### CaF2 (fluorite): determination of the strain along [111] under uniaxial stress required for a specified uniaxial stress

The aim is to establish, by HSE06 calculations in the unnamed code, the strain along [111] under uniaxial stress at which the uniaxial stress of CaF2 (fluorite) equals -0.69 GPa to within 0.09 GPa. Only the settings -1, -0.5, +0.5 and +1 % are available for calculation.

Starting at +1 %, the value obtained is 0.83 GPa. It is known that more stretching needs more tensile stress. As the present value is too high, the next run uses +0.5 %, which returns 0.42 GPa.

Drawing a straight line through the two most recent results puts the target near -0.85 %. At -1 %, the closest available setting, the result is -0.89 GPa. The target lies between the results at -1 % and +0.5 %, so the next run was at -0.5 %, between them. It gives -0.44 GPa. No available setting is acceptable. The results for -1 % and -0.5 %, adjacent in the range, lie either side of the target of -0.69 GPa but both outside tolerance. -1 % gives the nearer value, -0.89 GPa, and linear interpolation suggests about -0.78 %.

The following table summarises every run, in the sequence in which each was made.

| strain (%) | uniaxial stress (GPa) |
|---|---|
| 1 | 0.83 |
| 0.5 | 0.42 |
| -1 | -0.89 |
| -0.5 | -0.44 |